This entry looks for a Debye temperature of 234.56 K, to within 30.00 K, among 10 crystals of two elements, calculating one candidate at a time with AM05 in VASP.

Candidates and their known mean atomic mass:

| candidate | mean atomic mass (u) |
|---|---|
| ZrN (rock salt) | 52.62 |
| ScRu (CsCl type) | 73.01 |
| CdSe (zinc blende) | 95.69 |
| HfN (rock salt) | 96.25 |
| In2Ir (P4/mmm) | 140.62 |
| CaB6 (Pm-3m) | 14.99 |
| SnTe (rock salt) | 123.16 |
| TiN (rock salt) | 30.94 |
| NbMo (CsCl type) | 94.43 |
| NbW3 (Fm-3m) | 161.11 |

Earlier results for crystals of two elements show that those with a higher mean atomic mass mostly have a lower Debye temperature. This guides the choice among the candidates.

Starting with CaB6, the result is 894.91 K.

Too high. Next is SnTe, which has a higher mean atomic mass (123.16 u), giving 223.78 K.

This is the crystal we were looking for, so the search stops here.